# Screening crystals that contain lithium by band gap

The question is which of these 13 crystals that contain lithium has a band gap of 0.686 eV, within 0.100 eV. The band gap is calculated with LDA in Quantum ESPRESSO, one candidate at a time. The formation energy of each candidate is already known from earlier calculations:

| candidate | formation energy (eV/atom) |
|---|---|
| LiAlGe (half-Heusler) | −0.3472 |
| LiSbTe2 (R-3m) | −0.4477 |
| LiLaNb2O7 (I-4m2) | −3.1648 |
| Na3LiS4 (P-3m1) | −0.9354 |
| Li2SiN2 (I4/mmm) | −0.5679 |
| Li2CuSb (P6_3/mmc) | −0.4384 |
| Li2SiGeO5 (Cc) | −2.5415 |
| Li2TaNbO6 (C2/m) | −2.9067 |
| LiMg2Sn (Cm) | −0.1741 |
| LiAl2Ru (Heusler) | −0.5104 |
| NaLi2As (Heusler) | −0.6507 |
| Ba2LiLaTi4O12 (I4/mmm) | −3.4398 |
| LiCdPtSn (F-43m) | −0.5167 |

Earlier results for crystals that contain lithium show that those with a higher formation energy mostly have a smaller band gap. That guides the choice of the next candidate.

1. I started with LiAlGe and got a band gap of 0.000 eV.
2. Since the value falls short, a candidate with a lower formation energy comes next. That is Na3LiS4 (−0.9354 eV/atom), which gives 1.163 eV.
3. Linearly, the last two results point to a formation energy near −0.6942 eV/atom. The next candidate is NaLi2As, whose formation energy of −0.6507 eV/atom is nearest, and it gives 1.018 eV.
4. The result is above the target, so I moved to a crystal with a higher formation energy, namely Li2CuSb at −0.4384 eV/atom. It gives 0.000 eV.
5. The straight line through the two most recent results crosses the target at a formation energy of about −0.5815 eV/atom. Li2SiN2, at −0.5679 eV/atom, is the closest candidate left and gives 0.681 eV.

This is close enough to 0.686 eV, and the search ends here after five runs.